Finding the right maximum atomic spin moment among crystals of four elements

The task is to find, among 10 crystals of four elements, one with a maximum atomic spin moment of 3.22 μB, give or take 0.10 μB. Candidates are calculated one by one with LDA in CP2K. Each structure had first been relaxed with PBEsol, a separate method from that used for the calculations themselves. Here are the candidates alongside their density of states near the Fermi level, as found in earlier calculations.

```
candidate          DOS within 0.2 eV of the Fermi level (states/eV per atom)
MnFeSeS (R3m)                                                            0.5
MnFeCoNi (Pmm2)                                                          1.2
Na2MnAgF6 (Fm-3m)                                                        0.2
La2MnNiS6 (Fm-3m)                                                        0.4
ZnFeNiPb (P4mm)                                                          0.8
Cr4AlPbC2 (P-6m2)                                                        0.9
Ti2MnCuO6 (R3)                                                           0.3
MnFeSO (R3m)                                                             0.9
ZrCrCN (P3m1)                                                            0.9
Mn2GaCo4Pb (R-3m)                                                        0.5
```

Earlier results for crystals of four elements show that those with a higher density of states near the Fermi level mostly have a smaller maximum atomic spin moment, which helps to guide the choice.

1. The first candidate is Na2MnAgF6, with a maximum atomic spin moment of 3.98 μB.
2. Too high, so we turn to a higher density of states near the Fermi level, choosing La2MnNiS6 (0.4 states/eV per atom), which gives 3.17 μB.

That settles it: this is the crystal that meets the target of 3.22 μB.